Among 12 crystals that contain niobium, one with a density of states near the Fermi level of 0.51 states/eV per atom, within 0.02 states/eV per atom, is wanted. The calculations are done with PBEsol in GPAW, candidate by candidate. Note the two steps: the structures were relaxed with r2SCAN, and the properties were calculated afterwards with a different method.

We already have the mean atomic mass for all candidates, as listed below.

```
candidate           mean atomic mass (u)
NbIr (P4/mmm)                        143
Nb2Se3 (P2_1/m)                       85
TaNb2AlW4 (P4/mmm)                   141
HfTaNb2C4 (Cmmm)                      74
TiNb2Mo5 (Cm)                         89
NbWO5 (I4mm)                          51
Nb3Mo4 (C2/m)                         95
NbFePb2O6 (P4/mmm)                    66
NbS (NiAs type)                       62
NbO2 (rutile)                         42
NbC (WC type)                         52
TaNbSe5 (Pm)                          96
```

Among crystals that contain niobium, earlier results suggest that the density of states near the Fermi level is mostly higher when the mean atomic mass is higher. The search makes use of this trend.

The first candidate is NbWO5, with a density of states near the Fermi level of 0.26 states/eV per atom. The value falls short of the target, so we go to a higher mean atomic mass. For TiNb2Mo5 (mean atomic mass 89 u), the result is 0.69 states/eV per atom. From a linear estimate, a mean atomic mass of about 73 u should hit the target. Of the remaining crystals, HfTaNb2C4 is closest at 74 u, and its result is 0.33 states/eV per atom. Drawing a straight line through the previous two points, the target should be near a mean atomic mass of 82 u. The nearest remaining candidate is Nb2Se3, at 85 u, which gives 0.51 states/eV per atom. The search ends here, as this crystal matches what we were looking for.